# Searching crystals that contain antimony for a wanted minimum direct gap

Sought is a crystal among 9 crystals that contain antimony whose minimum direct gap lies within 0.1 eV of 3.8 eV. Calculations use r2SCAN+rVV10 in VASP 6.6.1, one candidate after another. The crystal structures were relaxed beforehand with another method, PBE+D3(BJ). Each candidate's mean atomic mass is listed here:

```
candidate	structure	mean atomic mass (u)
Sb2S3	Pnma	67.94
Sb2Se3	Pnma	96.09
Sb2Te3	Pnma	125.26
Sb2Se3	C2/m	96.09
SbOF	Pnma	52.25
TaMo2SbO11	R3m	44.71
Sb2TeSeS	R3m	96.43
HfSb2H2O6	P-3m1	47.27
Bi2Sb2Te5Se	Cm	137.85
```

To choose the next candidate, use the trend seen earlier for crystals that contain antimony: those with a higher mean atomic mass mostly have a smaller minimum direct gap.

For Bi2Sb2Te5Se, the first candidate, the calculation gives 0.2 eV.

To bring the value up, SbOF is taken next, since its mean atomic mass is lower (52.25 u). The result is 3.8 eV.

Match found. The search is complete after two runs.